**Identifying a crystal with a given lattice parameter a among crystals with the cubic perovskite structure**

We search 10 crystals with the cubic perovskite structure for one with a lattice parameter a of 5.31 Å to within 0.06 Å. Candidates are calculated one after another using r2SCAN in VASP. For all candidates, the mean atomic mass is known in advance, as given in the following table.

| candidate | mean atomic mass (u) |
|---|---|
| SnPbO3 | 74.8 |
| MgZrO3 | 32.7 |
| RbGeBr3 | 79.6 |
| RbHgBr3 | 105.2 |
| CsGeCl3 | 62.4 |
| KPbCl3 | 70.5 |
| BiFeO3 | 62.6 |
| CsHgBr3 | 114.6 |
| KHgBr3 | 95.9 |
| NaHgBr3 | 92.7 |

The choice of the next candidate follows a tendency seen in earlier results for crystals with the cubic perovskite structure, where a higher mean atomic mass mostly goes with a larger lattice parameter a. Starting with KPbCl3, we obtain a lattice parameter a of 5.65 Å. The result lies above the target. Moving to a lower mean atomic mass, we calculate CsGeCl3 (mean atomic mass 62.4 u) and find 5.27 Å. This crystal is therefore the one that was sought, and the search ends after two runs.